Setting the minimum direct gap of SiGeN2O (P2_1) through the thickness of a film with (001) faces

Calculations with PBEsol in VASP are used to find the thickness of a film with (001) faces that brings the minimum direct gap of SiGeN2O (P2_1) to 2.929 eV, within 0.010 eV. Calculations are available only at the following settings: 4.8, 9.6, 14.4 and 19.2 Å.

The first run, at 19.2 Å, gives 3.032 eV.

Because the first setting lay at the limit of the range and the value came out too high, only one side is left to search. The run at 9.6 Å gives 2.932 eV.

This is within the tolerance, which ends the search after two runs.